For SnC (wurtzite), the question is at which share of Sn replaced by Ge the lattice parameter c reaches 5.507 Å, within 0.030 Å. Calculations with PET-OMAD-S+D3(BJ) in UPET answer it one run at a time. Only the following settings can be computed: 0, 16.7, 50, 83.3 and 100 %.

The search opens at 0 %, with a result of 5.778 Å.

The first run already used a setting at one end of the available range, and its result came out too high. That leaves only settings on one side to try, so the next run uses 50 %. It gives 5.513 Å.

With this, the target of 5.507 Å is met within the tolerance, and no further runs are needed.